Matching a wanted band gap within crystals of space group P-4m2

Which of 14 crystals of space group P-4m2 has a band gap of 0.705 eV, within 0.070 eV? The band gap is calculated with PW91 in FLEUR MaX-R8.1, one candidate at a time. A separate relaxation with PBEsol gave the crystal structures used here.

For all candidates, the mean atomic mass is known in advance. It is given below.

| candidate | mean atomic mass (u) |
|---|---|
| Ga3AlAs4 | 66.98 |
| La2ZnNiSb4 | 111.12 |
| LiCuPbN2 | 61.14 |
| Cd2TeSe | 107.85 |
| Si7Ge | 33.65 |
| Fe2Co2Ni7Cu | 58.66 |
| Co3Ni3Cu2 | 60.00 |
| Pb2TeSe | 155.24 |
| Al2AsP | 39.96 |
| ScGaN2 | 35.67 |
| Be2TeSe | 56.15 |
| LiAuPbN2 | 87.82 |
| ZrHfSe4 | 97.60 |
| Ca2Sn3Pb3 | 132.24 |

Earlier work on crystals of space group P-4m2 shows a trend. A higher mean atomic mass mostly comes with a smaller band gap. The next candidate is chosen with this in mind. For ZrHfSe4, the first candidate, the band gap is 0.265 eV. The result is too low. We turn to a lower mean atomic mass and choose Ga3AlAs4 (66.98 u). It yields 0.671 eV. The crystal matches the target within the tolerance. The search ends.